The task is to set the share of C replaced by N so that the density of NbC (rock salt) is 8.273 g/cm³, give or take 0.030 g/cm³. We use r2SCAN calculations in the unnamed code. The runs are limited to 0, 25, 50, 75 and 100 %.

The first result, at 25 %, is 7.876 g/cm³. This is below the target. We cannot yet tell which way to move. A second run at 0 % gives 7.739 g/cm³. A linear estimate from the last two runs gives about 97 %. The closest setting we have is 100 %. The run there gives 8.277 g/cm³. This is within the tolerance, and the search is finished.

The next table shows every run in the order it was done.

| share replaced (%) | density (g/cm³) |
|---|---|
| 25 | 7.876 |
| 0 | 7.739 |
| 100 | 8.277 |